At which biaxial strain in the (001) plane does the density of SiGeSnS6 (Cc) reach 2.976 g/cm³, within 0.007 g/cm³? This is determined here through PBE calculations in VASP 6.6.1. The admissible settings are limited to -3, -2, -1 and 0 %.

The run at 0 % returns 2.952 g/cm³.

At this stage the result is too low. It is known that stretching a crystal usually lowers its density. The search therefore moves to −1 %, where the value is 2.989 g/cm³. Between −1 % and 0 %, two neighbouring settings, the result passes through the target of 2.976 g/cm³. Neither setting, however, gives a value within the tolerance, so the search finds no match. The nearest value is 2.989 g/cm³, obtained with −1 %. Interpolating linearly gives an estimate of about −0.6 % for the target.